To find the biaxial strain in the (0001) plane at which LiCoO2 (R-3m) has a mean nearest-neighbour distance of 1.9813 Å (within 0.0020 Å), I did a series of PET-OMat-S runs with UPET 0.3.1. Bear in mind that the only settings available for runs are -1.2, 0, +1.2 and +2.4 %.

To begin with I did a run at 0 % and got 1.9723 Å. Because stretching a crystal usually moves its atoms apart, a value that is too low tells you which side of the range to search. I therefore went to +1.2 % and got 1.9824 Å. That falls within the tolerance, so no further runs were needed.